This section shows how the pressure needed for a volume per atom of 10.82 Å³ in SiO2 (P3_121) can be found by calculation. We accept a deviation of 0.10 Å³ and use PBE in Quantum ESPRESSO. In the present case, a calculation can be run at 0, 3, 6 and 12 GPa only.

To begin with, we try 0 GPa, and the result is 13.37 Å³. Our result is too high, and we use what is known to decide the next step. As pressure lowers the volume per atom, the appropriate setting is 3 GPa. With it we obtain 12.37 Å³.

If we draw a straight line through the last two runs, it meets the target at roughly 7.6 GPa. We therefore take the nearest available setting, 6 GPa, and obtain 11.71 Å³. The last two runs define a straight line, which crosses the target at approximately 10.0 GPa. At the nearest available setting, 12 GPa, we obtain 10.77 Å³. This completes the search: 12 GPa gives 10.77 Å³, which meets the target. It took four runs in all.

The table below lists all the runs described above, in the order in which they were carried out.

| pressure (GPa) | volume per atom (Å³) |
|---|---|
| 0 | 13.37 |
| 3 | 12.37 |
| 6 | 11.71 |
| 12 | 10.77 |